We seek, among 12 crystals that contain magnesium, a crystal whose elastic constant C12 equals 34.7 GPa to within 2.0 GPa, calculating the elastic constant C12 of each candidate in turn with VASP using PBEsol. The formation energy of each candidate is known from earlier calculations and is listed in the following table.

```json
[
  {"candidate": "Mg3ZnSe4 (P-6m2)", "formation energy (eV/atom)": -0.999},
  {"candidate": "Mg6WTeO12 (R-3)", "formation energy (eV/atom)": -2.429},
  {"candidate": "Rb2MgZnF6 (P4/mmm)", "formation energy (eV/atom)": -2.921},
  {"candidate": "Mg4SiSnO8 (P3m1)", "formation energy (eV/atom)": -2.515},
  {"candidate": "LiMgSb (half-Heusler)", "formation energy (eV/atom)": -0.378},
  {"candidate": "Mg3Cd3Te5Se (P3m1)", "formation energy (eV/atom)": -0.629},
  {"candidate": "MgHgO2 (P3m1)", "formation energy (eV/atom)": -1.424},
  {"candidate": "MgCd2Te3 (I-4m2)", "formation energy (eV/atom)": -0.522},
  {"candidate": "MgCdHgTe3 (P3m1)", "formation energy (eV/atom)": -0.441},
  {"candidate": "Mg3TiB8 (P6/mmm)", "formation energy (eV/atom)": -0.330},
  {"candidate": "MgHg2Te3 (I-4m2)", "formation energy (eV/atom)": -0.357},
  {"candidate": "MgCdS2 (P3m1)", "formation energy (eV/atom)": -1.018}
]
```

Earlier results for crystals that contain magnesium point to a common trend: where the formation energy is higher, the elastic constant C12 is mostly lower. This relation guided the choice of candidates. LiMgSb is taken as the first candidate and yields 24.2 GPa. Since the target is undershot, the next candidate is Mg3Cd3Te5Se, whose formation energy is lower at -0.629 eV/atom, and it returns 33.7 GPa. This value matches the target of 34.7 GPa within the tolerance, so this crystal is the one sought.